## Identification of a crystal with a specified minimum optical phonon frequency among crystals of space group P3m1

A minimum optical phonon frequency of 26.23 cm⁻¹, within 4.00 cm⁻¹, is to be found among 13 crystals of space group P3m1. Calculations with PBE in GPAW are carried out for one candidate at a time. Values of the mean nearest-neighbour distance are available from earlier calculations for all candidates and are summarised in the following table.

| candidate | mean nearest-neighbour distance (Å) |
|---|---|
| ZnBeS2 | 2.179 |
| InBSbAs | 2.301 |
| GaAlSb2 | 2.687 |
| SiSnC2 | 1.993 |
| LaYS3 | 2.793 |
| YGaP2 | 2.490 |
| Si2Ge3Sn3 | 2.560 |
| CdZnS2 | 2.409 |
| NbCrCN | 2.103 |
| Na3Li3Sb2 | 2.943 |
| InAuTe2 | 2.788 |
| LuScO3 | 2.162 |
| Cu2AsCl | 2.308 |

Among crystals of space group P3m1, earlier results indicate that the minimum optical phonon frequency is mostly lower where the mean nearest-neighbour distance is larger. The candidates are selected with this in mind. The search begins with InBSbAs, and its minimum optical phonon frequency is found to be 44.48 cm⁻¹. To lower the result, a crystal with a larger mean nearest-neighbour distance is required, and CdZnS2, with 2.409 Å, is selected. It gives 54.25 cm⁻¹. The result obtained for CdZnS2 does not follow the expected trend and moves away from the target. Hence the mean nearest-neighbour distance is not all that counts, and additional candidates are calculated. Since the value exceeds the target, a candidate with a larger mean nearest-neighbour distance is chosen, namely Si2Ge3Sn3 (2.560 Å). The calculation yields 29.58 cm⁻¹. With this, the crystal that was sought has been found.